Calculations with r2SCAN in the unnamed code are carried out at several settings of share of In replaced by Al in order to determine where the band gap of InN (zinc blende) reaches 1.539 eV, within 0.200 eV. Runs can be carried out at 0, 25, 50, 75 and 100 % only.

A first calculation is carried out at 100 %. It gives 3.941 eV. With the first run placed at the limit of the range and its value above the target, the choice of direction is fixed. The workflow proceeds to 50 %, for which the result is 1.537 eV. The result matches the target within the tolerance, and the workflow stops after two runs.